At which strain along [1-100] under uniaxial stress does the band gap of Cd2TeSe (P3m1) come to 0.415 eV, within 0.008 eV? We answer this with calculations using TPSS in VASP. A relaxation with PBEsol precedes these calculations and fixes the structures. We restrict the calculations to the settings -3, -2, -1 and 0 %, since the setup admits no others.

Starting at 0 %, we find 0.480 eV. The value from the first run is too high. That run used an extreme setting, so the search moves to the one side left open and tries -1 %. The result is 0.440 eV. A straight line through the two latest runs points to about -1.6 %. The closest available setting, -2 %, returns 0.399 eV. The search ends without a match. Settings -2 % and -1 % sit next to each other and their results enclose 0.415 eV, yet both miss the tolerance. The nearer one is -2 % at 0.399 eV. Interpolating linearly between them gives roughly -1.6 %.